## Matching a required maximum zone-centre phonon frequency without LO shift within crystals that contain bismuth

Candidates are taken from 11 crystals that contain bismuth and calculated one by one with MACE at the MACE-MPA-0 level, until one has a maximum zone-centre phonon frequency without LO shift within 20 cm⁻¹ of 235 cm⁻¹. Earlier calculations give the following bulk modulus for each candidate.

<table>
<tr><th>candidate</th><th>structure</th><th>bulk modulus (GPa)</th></tr>
<tr><td>LuBi2</td><td>Cmce</td><td>53</td></tr>
<tr><td>CuBiTe2</td><td>Pnma</td><td>38</td></tr>
<tr><td>CuAgSnBi</td><td>P3m1</td><td>52</td></tr>
<tr><td>GaNi2Bi</td><td>Pmn2_1</td><td>87</td></tr>
<tr><td>NiAuBi2</td><td>P-3m1</td><td>76</td></tr>
<tr><td>LaGa2BiO6</td><td>P-3m1</td><td>137</td></tr>
<tr><td>CuAg2Bi</td><td>P3m1</td><td>61</td></tr>
<tr><td>CaLiBi</td><td>half-Heusler</td><td>30</td></tr>
<tr><td>LuAl2BiO6</td><td>Fm-3m</td><td>199</td></tr>
<tr><td>Cd2Ag3BiO6</td><td>C2/m</td><td>83</td></tr>
<tr><td>InAg5BiO6</td><td>P312</td><td>79</td></tr>
</table>

In earlier results for crystals that contain bismuth, bulk modulus and maximum zone-centre phonon frequency without LO shift mostly rise together: a higher bulk modulus means a higher maximum zone-centre phonon frequency without LO shift. This informs which candidate is tried.

1. The search starts with LuAl2BiO6, which gives 835 cm⁻¹.
2. Too high. Next candidate with a lower bulk modulus: Cd2Ag3BiO6 (83 GPa), result 521 cm⁻¹.
3. The value is too high. CaLiBi, whose bulk modulus is lower at 30 GPa, is calculated next and gives 234 cm⁻¹.

This crystal fits the search, which ends after three runs.